Runs with PET-MAD-S 1.6 in UPET are used to find the share of Au replaced by Pd at which CuAuSn2 (R3) reaches a volume per atom of 20.90 Å³. A deviation of up to 0.07 Å³ is accepted. The runs are limited to 0, 33.3, 66.7 and 100 %.

A run at 66.7 % comes first. It gives 19.93 Å³. The value is below the target. The direction is not yet known, so a second run follows at 100 %. It gives 19.53 Å³. The last step went the wrong way. The next run is at 0 %, on the other side. It gives 20.87 Å³. This is within the tolerance of the target, 20.90 Å³. The search ends here, after three runs.